The mean nearest-neighbour distance of PbTe (rock salt) is to be brought to 3.197 Å (tolerance 0.002 Å) by varying the pressure. Each run uses PBEsol in VASP. Only the following settings are open for runs: 0, 0.5, 1, 1.5 and 2 GPa.

At 0 GPa the first run gives 3.221 Å.

The value is too high. Pressure usually brings the atoms closer together, so the search moves to 1 GPa, which gives 3.198 Å. The target was 3.197 Å, and this result is within tolerance. Done.